**Determination of the strain along [100] under uniaxial stress at which NbW2CN2 (Amm2) attains a given volume per atom**

At what strain along [100] under uniaxial stress does the volume per atom of NbW2CN2 (Amm2) come to 10.32 Å³? A result within 0.01 Å³ is accepted, and each run is made with r2SCAN in VASP. It is assumed that runs are possible at -3, -2, -1 and 0 % and at no other settings.

A starting value of 10.49 Å³ is obtained at 0 %. It is known that stretching a crystal usually gives it more volume. With the current value too high, the setting is therefore moved to -2 %, and 10.37 Å³ is obtained.

Drawing a straight line through the two most recent results places the target at about -2.8 %. The calculation is carried out at -3 %, the setting closest to this, giving 10.32 Å³. The result agrees with the target within the tolerance, so the search is stopped after three runs.

A summary of all runs is given in the following table, arranged in the order in which they were made.

```
strain (%)  volume per atom (Å³)
0                          10.49
-2                         10.37
-3                         10.32
```